Sought: the biaxial strain in the (001) plane that brings the band gap of Si4GeC5 (I-4m2) to 1.245 eV, within 0.010 eV. Each run uses PBE+D3(BJ) in CP2K 2026.2. The calculations start from structures already relaxed with PBE. Only the settings 0, +0.8, +1.6 and +2.4 % are available for calculation, and no values in between can be run.

A first run at 0 % yields 1.453 eV. The first run used the setting at one end of the range, and its result was too high. Only settings on one side remain, so the next run used +0.8 %, which gave 1.451 eV. The result moved the right way, though not far enough. At +1.6 %, the next run gives 1.360 eV. A straight line through the last two runs reaches the target at about +2.61 %. The nearest available setting, +2.4 %, gives 1.249 eV. That result is within the tolerance, and the search stops after four runs.